For NiPd3Si2Ge2 (Pm), the question is what strain along [100] under uniaxial stress gives a volume per atom of 14.932 Å³, within 0.004 Å³. Runs at different settings were calculated in MACE 0.3.16 with MACE-MPA-0. Only a fixed set of settings is available for the runs, namely -1.5, -0.75, 0, +0.75 and +1.5 %.

The search starts at 0 %, where the result is 14.884 Å³. At this stage the value is too low. Since stretching a crystal usually gives it more volume, the search moved to +1.5 %, and the calculation there gave 14.930 Å³. This result is close enough to the target of 14.932 Å³, and the search stops after two runs.